This entry seeks a crystal with an electron affinity of 3.57 eV, within 0.09 eV, among 9 films with (001) faces. Each candidate is calculated in turn with PBE, using GPAW with local orbitals.

The following table gives, for each candidate, the band gap as found in earlier calculations.

| candidate | crystal structure | film | band gap (eV) |
|---|---|---|---|
| TaAlO4(001) | C2/m | 6.2 Å | 4.08 |
| ZrSiO4(001) | I4_1/a | 5.3 Å | 3.85 |
| CsCl(001) | – | 11 Å, Cs at the surface | 4.59 |
| GeO2(001) | P4_12_12 | 7.3 Å | 2.23 |
| SiGeN2O(001) | P2_1 | 9.7 Å | 2.53 |
| TiO2(001) | I4_1/amd | 12.1 Å | 1.29 |
| WPbO4(001) | I4_1/a | 6.1 Å | 3.50 |
| TiGe2O6(001) | C2 | 17.6 Å | 3.84 |
| Si(001) | Cmcm | 6.4 Å, H-capped | 0.86 |

Within films with (001) faces, earlier work shows that a smaller electron affinity is mostly found together with a larger band gap, and candidates are chosen accordingly.

The first candidate is WPbO4(001), with an electron affinity of 3.78 eV.

The result exceeds the target. The next candidate is therefore TiGe2O6(001), whose band gap is larger at 3.84 eV, and it yields 4.25 eV.

The value for TiGe2O6(001) departs from the target rather than approaching it, so the band gap is only a partial guide. With the result above the target, TaAlO4(001) follows, having a band gap of 4.08 eV, which is larger. Its result is 2.79 eV.

The straight line through the two most recent results meets the target at a band gap of about 3.95 eV. Nearest of the rest is ZrSiO4(001), at 3.85 eV, with a result of 3.49 eV.

With 3.49 eV, ZrSiO4(001) satisfies the target of 3.57 eV, after four runs.